Exercise: at which pressure does the mean nearest-neighbour distance of Zn2CdP2 (P-42m) reach 2.469 Å, within 0.007 Å? We answer this with calculations using PET-OMat-S in UPET. A calculation is possible at 0, 5, 10 and 15 GPa, but at no other setting.

The first run is at 0 GPa. It gives 2.528 Å. The value so far is too high. We know that pressure usually brings the atoms closer together. So the next setting is 5 GPa, on the side this points to. It gives 2.472 Å. The result lies within the tolerance. We are done after two runs.